Finding a target work function among films with (110) faces that contain copper

This search goes through 11 films with (110) faces that contain copper to find one with a work function of 4.00 eV within 0.04 eV. Candidates are calculated one by one using PBE in Quantum ESPRESSO 7.5.

From earlier calculations we already know the mean nearest-neighbour distance of every candidate. The values are collected here:

| candidate | crystal structure | film | mean nearest-neighbour distance (Å) |
|---|---|---|---|
| TiCu(110) | P4/nmm | 8.8 Å | 2.561 |
| MnAlCoCu(110) | P4mm | 8.3 Å | 2.474 |
| LiGaCuPTe(110) | – | 10 Å, Cu at the surface | 2.479 |
| ZrTiCu2(110) | P4/mmm | 6.7 Å | 2.632 |
| LiCuPd2(110) | Heusler | 10.6 Å | 2.567 |
| Al5Ni3Cu2(110) | P4/mmm | 4.1 Å | 2.480 |
| ZnCu(110) | CsCl type | 6.3 Å | 2.548 |
| Al2CoCu(110) | Cmme | 4.2 Å | 2.425 |
| CuAu(110) | P4/mmm | 8.1 Å | 2.705 |
| YCu(110) | CsCl type | 7.4 Å | 2.927 |
| Ni2CuIr(110) | Pmmm | 4.2 Å | 2.527 |

Earlier results for films with (110) faces that contain copper show that those with a larger mean nearest-neighbour distance mostly have a smaller work function. We use this to guide the choice.

The search begins with Ni2CuIr(110). Its work function is 5.11 eV. Since the result is too high, the next candidate should have a larger mean nearest-neighbour distance. We take CuAu(110) (2.705 Å) and get 4.93 eV. Too high. We pick YCu(110), whose mean nearest-neighbour distance is larger at 2.927 Å, and obtain 3.22 eV. The search stops here with no hit. Judging from the results and the selection rule, the mean nearest-neighbour distance of the wanted crystal should lie between 2.705 Å and 2.927 Å, and no candidate left on the list has a mean nearest-neighbour distance in that window. For reference, the nearest value came from YCu(110): 3.22 eV.